Target: a band gap of 6.424 eV, within 0.100 eV, among 11 crystals that contain magnesium. Each candidate is calculated in turn with PBE in VASP.

Known values of the formation energy, from earlier calculations, are as follows.

| candidate | formation energy (eV/atom) |
|---|---|
| MgF2 (Imma) | -3.4533 |
| Mg3Zn2CdSe6 (P3m1) | -0.9499 |
| CaMg (Imma) | 0.0176 |
| Mg3Hg3As2P (P-6) | -0.1458 |
| Y2MgNiAg (Cmmm) | -0.3700 |
| Mg7Te6Se (R-3m) | -0.8601 |
| MgGeAsP (R3m) | -0.1143 |
| MgCd3SeS3 (Pm) | -0.8109 |
| Mg4PCl5 (P-62m) | -1.4816 |
| MgZnO2 (Pmc2_1) | -2.0569 |
| Mg3ZnHg2S6 (P3m1) | -0.8650 |

Earlier results for crystals that contain magnesium show that those with a higher formation energy mostly have a smaller band gap. This guides the choice of candidates.

Starting with Mg3Hg3As2P gives a band gap of 0.000 eV. Next, MgF2, picked for its lower formation energy of -3.4533 eV/atom because the last value was too low. It returns 6.397 eV. Target of 6.424 eV met. This crystal is the one the search was after.